At which strain along [001] under uniaxial stress would the mean nearest-neighbour distance of MgAu (CsCl type) come to 2.8619 Å, within 0.0004 Å? This was determined by PET-OMat-S calculations in UPET 0.3.1. The set of settings at which runs could be made was restricted to 0, +1.2, +2.4 and +3.6 %.

The search began at +2.4 %, which gave 2.8672 Å.

The current value was too high, and stretching a crystal usually moves its atoms apart. Accordingly, +1.2 % was chosen as the next setting. Its run gave 2.8644 Å.

From the last two runs, a linear estimate placed the target near +0.1 %. The nearest available setting, 0 %, gave 2.8618 Å.

This value was accepted as within the tolerance, which ended the search.